Target: a shear modulus of 41.72 GPa, within 4.00 GPa, among 10 crystals of space group P4/mmm. Method: PBEsol in VASP 6.6.1, one candidate per run.

For each candidate, the table lists the mean nearest-neighbour distance obtained in earlier calculations.

| candidate | mean nearest-neighbour distance (Å) |
|---|---|
| MgCu3O4 | 2.086 |
| BaCaTi2O6 | 2.099 |
| CsLiBr2 | 3.348 |
| Zr2PN | 2.468 |
| VAu3 | 2.763 |
| TaNbTl2O6 | 2.183 |
| YSc5N6 | 2.215 |
| La2SbAs | 3.144 |
| Al3Co2Ir | 2.482 |
| CuAgBr2 | 2.749 |

A guide for the search comes from earlier results for crystals of space group P4/mmm. Within this group, a larger mean nearest-neighbour distance mostly goes with a lower shear modulus.

We start with YSc5N6. Its shear modulus comes out as 153.38 GPa. Since the value is too high, the next crystal should have a larger mean nearest-neighbour distance. The choice is La2SbAs, at 3.144 Å, and it yields 35.48 GPa. The value is too low, so the search turns to a smaller mean nearest-neighbour distance: VAu3, at 2.763 Å, gives 44.24 GPa. This value satisfies the tolerance, and the search among the crystals stops with this one.